The aim is to find, among 12 crystals of space group I-4m2, one with a band gap of 1.60 eV, within 0.10 eV. Candidates are calculated one by one with G0W0@PBE in VASP. Before these calculations, each structure was relaxed with PBEsol.

Known mean atomic mass of the candidates:

```
candidate  mean atomic mass (u)
ZrHfS4                    66.33
TiGeO4                    30.75
AlGa2As3                  65.20
Al2InSbP2                 58.75
Si2Sn                     58.29
GeSnO4                    42.56
B3PN2                     15.24
Si2SnC3                   35.15
Al2InAsP2                 50.94
MgScTe2I                  90.27
TiSiO4                    23.32
TiSiSn2O8                 36.78
```

The choice is guided by earlier results for crystals of space group I-4m2: where the mean atomic mass is higher, the band gap is mostly smaller.

The first candidate is TiGeO4, with a band gap of 4.32 eV. The result exceeds the target, so a crystal with a higher mean atomic mass follows. ZrHfS4, with 66.33 u, gives 0.87 eV. A straight line through the last two results puts the target at a mean atomic mass of about 58.80 u. Al2InSbP2 comes nearest among those left, at 58.75 u, and gives 1.60 eV. The result lies within the tolerance, so this is the crystal being sought.